Which of 15 crystals that contain oxygen has a density of 6.0 g/cm³, within 0.1 g/cm³? To answer this, we calculated the density of the candidates one at a time, with rev-vdW-DF2 in VASP 6.6.1. For each candidate we already had the mean atomic mass, as shown in the following table.

```
candidate  structure  mean atomic mass (u)
GeSnO2          Pma2                  55.8
P8Se11O           P1                  56.6
NbSn2BiO6         R3                  63.5
MgCu3O4         P4mm                  34.9
Sb2O3           Cmcm                  58.3
Cr2TeBr2O       Pmm2                  67.9
Ca2TaBiO6       Pmm2                  56.6
ZnSn3O4       P4/mmm                  60.7
SnO        rock salt                  67.4
HfO2            I4/m                  70.2
PdO2       CdI2 type                  46.1
SnSO4           Pnma                  35.8
K2TaNbO6         R3m                  44.8
Ba2CdOsO6      Fm-3m                  67.3
TaMoO4         P-6m2                  56.8
```

Earlier results for crystals that contain oxygen show that those with a higher mean atomic mass mostly also have a higher density, and this was used to guide the choice of candidates.

Our starting point was Sb2O3, for which the calculation gave 5.7 g/cm³. As that fell short of the target, ZnSn3O4 followed, a crystal with a higher mean atomic mass (60.7 u), and it gave 6.0 g/cm³. With this result the sought crystal had been found, and no further candidates were examined.